**Finding the share of In replaced by Ga at which InP (zinc blende) reaches a given Poisson's ratio**

Consider InP (zinc blende). Calculations with PBEsol in VASP are used to find the share of In replaced by Ga at which its Poisson's ratio equals 0.240, to within 0.003. The setting cannot be varied freely here, because results can be obtained at 0, 25, 50, 75 and 100 % and at no other values.

At 25 %, the starting point, the result is 0.281.

That lies too high, but with only one result we cannot yet tell which way to move. A second run at 50 % gives 0.271.

The value moved the right way, though not far enough. A run further on, at 75 %, gives 0.257.

That moved towards the target without reaching it, so the next run goes on to 100 % and yields 0.240.

This is within the tolerance of the target, so the search ends here.